This part looks for the strain along [100] under uniaxial stress that gives Al2BP3 (I-4m2) a lattice thermal conductivity at 300 K of 44.99 W/(m K), within 0.10 W/(m K). All runs use PBEsol in Quantum ESPRESSO 7.5. Calculations are only available at the following settings: -1, -0.5, 0, +0.5 and +1 %.

Our first run is at +1 % and gives 42.55 W/(m K). A first run at the outermost setting gave a value that was too low. The only way to go from there is toward the other end, so we tried +0.5 % next and got 43.35 W/(m K). From a straight line through the two latest points, the target should lie near −0.52 %. At −0.5 %, the nearest available setting, we get 44.60 W/(m K). Following a straight line through the last two runs, the target falls at about −0.81 %. So the next run is at −1 %, the nearest available setting, giving 44.95 W/(m K). That is within the tolerance, so the search stops here.